Question: which pressure gives CaMnO3 (cubic perovskite) a lattice parameter a of 3.7857 Å, within 0.0040 Å? It is answered by runs with PET-OMat-S in UPET 0.3.1. Runs can be done only at 0, 2.5, 5 and 7.5 GPa.

Starting at 5 GPa, the result is 3.7557 Å. The value so far is too low. Since pressure usually shortens the lattice parameters, the next setting is 2.5 GPa, which gives 3.7755 Å.

Further in the same direction, at 0 GPa, the result is 3.7976 Å. As the target of 3.7857 Å sits between the results of the neighbouring settings 0 GPa and 2.5 GPa and neither is within the tolerance, no setting fits. 2.5 GPa is the closer of the two, at 3.7755 Å. Drawing a straight line between the two results, the target would be met at about 1.3 GPa.

Each run mentioned above appears in the following table, in the order it was made.

```json
[
  {"pressure (GPa)": 5, "a (Å)": 3.7557},
  {"pressure (GPa)": 2.5, "a (Å)": 3.7755},
  {"pressure (GPa)": 0, "a (Å)": 3.7976}
]
```